At which strain along the line at right angles to a shortest lattice vector under uniaxial stress does the band gap of Sb2TeSe2 (single layer) reach 0.750 eV, within 0.007 eV? We answer this with PBE calculations in GPAW. Structures were relaxed beforehand with r2SCAN. Calculations are available only at 0, +0.75, +1.5 and +2.25 %.

We begin at 0 % and obtain 0.770 eV.

The opening run at an extreme setting came out too high, which leaves settings on one side only. At +0.75 %, the value is 0.734 eV.

Settings 0 % and +0.75 % are neighbours whose results enclose the target of 0.750 eV. Neither is within tolerance, so no setting qualifies. The closest result, 0.734 eV, comes from +0.75 %. A linear estimate places the target at about +0.42 %.